**A search among crystals that contain tungsten for a target band gap**

This section searches 11 crystals that contain tungsten for one whose band gap equals 0.93 eV, allowing a deviation of 0.04 eV. Each candidate is calculated separately in Quantum ESPRESSO with LDA. Prior to these calculations, the crystal structures were relaxed with rVV10.

The table below gives the mean atomic mass of the candidates, known before the search begins.

```
candidate  structure  mean atomic mass (u)
WTe2        P6_3/mmc                 146.3
ZnWO4           P2/c                  52.2
WSnSe2S2        P3m1                  87.4
WTe2            Pa-3                 146.3
WMo3Te8        P-6m2                 124.4
WO2              R3m                  71.9
WMoS4          P-6m2                  68.0
WSe2             R3m                 113.9
ReWSeS3         P3m1                  90.9
WMo3Se8        P-6m2                  92.0
WS2              R3m                  82.7
```

The choice of candidates draws on earlier results for crystals that contain tungsten, which indicate that a higher mean atomic mass mostly goes together with a smaller band gap.

The calculation for WTe2 (P6_3/mmc), taken first, gives 0.76 eV.

The result is below the target, which points to a crystal with a lower mean atomic mass. For WMo3Te8, with a mean atomic mass of 124.4 u, the value obtained is 0.69 eV.

With WMo3Te8, the result diverged from the target in spite of the rule of thumb, which suggests that more than the mean atomic mass is involved. To raise the result, a candidate with a lower mean atomic mass is selected, namely WSe2 (113.9 u). It yields 0.95 eV.

The result matches the target of 0.93 eV within the tolerance, so this crystal is identified as the one sought.